Which of the crystals of space group P4/mmm that contain copper has the wanted Fermi velocity?

I searched 10 crystals of space group P4/mmm that contain copper for one with a Fermi velocity of 11.19 ×10⁵ m/s, allowing 0.20 ×10⁵ m/s either way. The Fermi velocity of each candidate came from a separate PBE calculation in SIESTA. For the crystal structures, a relaxation with another method, PBEsol, was done first. The table below gives the mean atomic mass of each candidate, which was known in advance.

\begin{tabular}{lr}
\hline
candidate & mean atomic mass (u) \\
\hline
Al3Cu & 36 \\
Al2CuIr & 77 \\
TiCu2Au & 93 \\
Nb2CuRu & 88 \\
Al2CuRu & 55 \\
Ti2CuRu & 65 \\
TiTaCu2 & 89 \\
Al2CoCu & 44 \\
CuIr2W & 158 \\
TiCuRu2 & 78 \\
\hline
\end{tabular}

Earlier results for crystals of space group P4/mmm that contain copper show that those with a higher mean atomic mass mostly have a lower Fermi velocity. That gives a sensible way to choose which candidate to try. For the first run I took Al2CoCu, and the result is 4.64 ×10⁵ m/s. Since the value falls short, the next candidate is Al3Cu, whose mean atomic mass of 36 u is lower. The result is 11.17 ×10⁵ m/s. This is close enough to the target of 11.19 ×10⁵ m/s, so the search ends here, after two runs.